**Matching a wanted Debye temperature among crystals of space group P4/mmm that contain oxygen**

Using PBE in the unnamed plane-wave code, we calculate the Debye temperature of 13 crystals of space group P4/mmm that contain oxygen one by one until one reaches 504.19 K within 8.00 K.

Each candidate's mean atomic mass is known beforehand:

| candidate | mean atomic mass (u) |
|---|---|
| ZrTiPb2O6 | 64.9 |
| LiSn2BiO6 | 54.9 |
| BaSrGe2O6 | 46.6 |
| BaEuO2 | 80.3 |
| HfAl2SnO6 | 44.7 |
| K2IrMoO6 | 46.2 |
| BaHfSO2 | 76.0 |
| SrCaTa2O6 | 58.6 |
| BaSrHf2O6 | 67.8 |
| KTa2AgO6 | 60.5 |
| Sr2HfNbO6 | 54.3 |
| K2TaVO6 | 40.6 |
| ScPb2SbO6 | 67.7 |

Among crystals of space group P4/mmm that contain oxygen, a higher mean atomic mass has mostly gone with a lower Debye temperature in earlier results, and the choice follows this.

The first candidate is ScPb2SbO6, with a Debye temperature of 426.26 K.

Too low. We move to a lower mean atomic mass and take SrCaTa2O6 (58.6 u), which gives 428.66 K.

The result is below the target, so the next candidate has a lower mean atomic mass. BaSrGe2O6, at 46.6 u, gives 590.25 K.

A linear estimate from the last two results places the target near a mean atomic mass of 53.0 u. The closest remaining candidate is Sr2HfNbO6, at 54.3 u, which gives 503.00 K.

This is the crystal that was looked for, and the search ends.